This section determines the biaxial strain in the (001) plane that gives Si (diamond) a minimum direct gap of 3.05 eV, within 0.01 eV, from G0W0@PBE calculations in VASP 6.6.1. We relax all crystal structures with r2SCAN before these calculations. The available settings are limited to -2.4, -1.6, -0.8 and 0 %.

We start at −0.8 % and obtain 3.13 eV.

This is too high, and a single run does not show which way to go, so we add a run at −1.6 %. It gives 3.09 eV.

The last two runs define a straight line that meets the target at about −2.40 %. We therefore calculate at −2.4 %, the nearest option, which gives 3.05 eV.

This satisfies the tolerance, and the search concludes.